# A search through crystals of the Cu3Au type for a given longitudinal speed of sound

Which of 12 crystals of the Cu3Au type has a longitudinal speed of sound of 5.6 km/s, within 0.1 km/s? To find out, the longitudinal speed of sound is calculated with r2SCAN in VASP 6.6.1, one candidate at a time.

The following table gives the known mean atomic mass for every candidate.

```
candidate  mean atomic mass (u)
TiPd3                      91.8
TaRu3                     121.0
Pd3Pt                     128.6
GaRu3                      93.2
YTl3                      175.5
InPt3                     175.0
NbCo3                      67.4
Ni3Sn                      73.7
CdPt3                     174.4
FePt3                     160.3
Mg3Ni                      32.9
Au3Rh                     173.5
```

The choice is guided by a trend seen in earlier results for crystals of the Cu3Au type: those with a higher mean atomic mass mostly have a lower longitudinal speed of sound.

For Pd3Pt, the first crystal tried, the result is 4.4 km/s.

The result falls short, which calls for a crystal with a lower mean atomic mass. The choice falls on Ni3Sn, at 73.7 u, and the calculation gives 5.6 km/s.

This is within the tolerance of the target value, so this crystal is the answer.